Searching crystals of space group P2_1/c that contain antimony for a target band gap

Among 9 crystals of space group P2_1/c that contain antimony, one with a band gap within 0.080 eV of 0.802 eV is sought. Calculations with r2SCAN in VASP are run for one candidate at a time. For each candidate, the volume per atom is already known from earlier calculations:

| candidate | volume per atom (Å³) |
|---|---|
| Ba2Sb2O5 | 17.871 |
| CoSb2 | 20.037 |
| CsSb | 47.988 |
| NaSb | 29.736 |
| Sb2O5 | 11.427 |
| BiSbO4 | 14.730 |
| Na2TaSbO6 | 11.510 |
| KSb | 38.652 |
| RuSb4 | 25.434 |

Within crystals of space group P2_1/c that contain antimony, earlier results point to a smaller band gap for those with a larger volume per atom, in most cases. This serves as a guide in the search.

The first candidate is Na2TaSbO6, and its band gap comes out as 3.626 eV. The result exceeds the target. Moving to a larger volume per atom, the next candidate is KSb (38.652 Å³), which gives 0.910 eV. Since the value is above the target, a candidate with a larger volume per atom is chosen: CsSb, at 47.988 Å³. Its result is 0.791 eV. This is the crystal that was looked for, so the search ends here.